### A target shear modulus among crystals that contain phosphorus

Which of 12 crystals that contain phosphorus has a shear modulus of 82.29 GPa, within 2.00 GPa? We calculate the shear modulus for one candidate at a time, with PET-OMat-S in UPET. For each candidate, earlier calculations provide the volume per atom. We list these values below.

```
candidate      structure  volume per atom (Å³)
Al2GaIn3As3P3       P31m                  25.0
Al5AsP4              I-4                  21.4
Ba2PI               R-3m                  41.4
AlGa2In3P6          P31m                  23.6
Al7As6P             Imm2                  23.1
ZnPbSbP             Pmm2                  29.2
AlGa2As2P           Imm2                  22.7
WPO5              P4/nmm                  12.1
Al4AsP2N              Pm                  18.5
TaNb3P4             C2/m                  16.5
Ta4Nb4P7C           Imm2                  15.6
Ca3Zn6Bi2As3P       P31m                  23.3
```

Earlier results for crystals that contain phosphorus show that those with a larger volume per atom mostly have a lower shear modulus. We use this to guide the choice.

AlGa2As2P goes first. It gives 41.25 GPa. Below the target. Next comes WPO5, with a smaller volume per atom of 12.1 Å³. It gives 82.09 GPa. This crystal meets the target. No further calculation is needed.